The aim is to find, among 11 lead-doped crystals, one with a change in volume per atom of 1.697 % within 0.100 %. Candidates are calculated one by one using PBEsol in the unnamed plane-wave code. Earlier calculations give the following values of distance to the site's neighbours for the candidates.

| candidate | crystal structure | defect | mean distance to neighbours (Å) |
|---|---|---|---|
| AlGaO3 | R3c | Pb-doped, cell of 40 atoms | 2.242 |
| KY2CuS4 | Cmcm | Pb-doped, cell of 32 atoms | 2.656 |
| CaTiGeO5 | C2/c | Pb-doped, cell of 32 atoms | 2.035 |
| BaCaTi2O6 | Amm2 | Pb-doped, cell of 40 atoms | 2.819 |
| MgSi | P-1 | Pb-doped, cell of 36 atoms | 3.001 |
| KSbO3 | R-3 | Pb-doped, cell of 40 atoms | 2.723 |
| Zr2Hf2TiN5 | R3m | Pb-doped, cell of 40 atoms | 2.424 |
| CuSnF6 | P-1 | Pb-doped, cell of 32 atoms | 2.111 |
| GaInCu2O4 | Pmma | Pb-doped, cell of 32 atoms | 2.298 |
| Al5As3P2 | R3m | Pb-doped, cell of 40 atoms | 2.684 |
| Li2NbBiO6 | R3 | Pb-doped, cell of 70 atoms | 2.258 |

In earlier results for lead-doped crystals, crystals whose distance to the site's neighbours is larger mostly have a change in volume per atom that is smaller. This trend steers the search.

We begin with Pb-doped KSbO3, which gives 1.502 %. Too low. The next choice is Pb-doped Al5As3P2, whose distance to the site's neighbours of 2.684 Å is smaller, and it yields 1.641 %. This is the crystal the search was looking for, so it ends here.